Which strain along [0001] under uniaxial stress gives AlGa5N6 (R3) the wanted band gap

To find the strain along [0001] under uniaxial stress at which the band gap of AlGa5N6 (R3) is 2.102 eV, within 0.007 eV, I ran a series of calculations with PBE in VASP 6.6.1. Runs are possible only at -1.6, -0.8, 0, +0.8 and +1.6 %, so that is the set of settings to choose from.

The first run, at 0 %, gave 2.086 eV. It was too low, and without a second point I had no idea which way to go, so I ran +0.8 % as well, giving 2.016 eV. That step went the wrong way, so I tried -1.6 %, on the other side, which gave 2.126 eV. The last two runs, joined by a straight line, point to about -1.08 %. I ran the nearest setting available, -0.8 %, which came out at 2.121 eV. No setting reached the target in the end. -0.8 % and 0 % are neighbours among the available settings, and 2.102 eV lies between their results, yet neither result falls within the tolerance. The closer of the two is 0 %, with 2.086 eV, and a straight line between them reaches the target at about -0.37 %.